The aim is to find the isotropic strain at which the volume per atom of TiO2 (anatase) equals 12.8 Å³ to within 0.1 Å³. Calculations were performed with PBE in the unnamed plane-wave code. The computed settings are restricted to 0, +0.6, +1.2, +1.8, +2.4 and +3 %.

Starting at +1.8 %, the calculation gives 12.3 Å³.

Because a stretched lattice has more volume per atom and the present value is too low, setting +3 % was taken next. It gave 12.8 Å³. This meets the target within the tolerance, so the search terminates.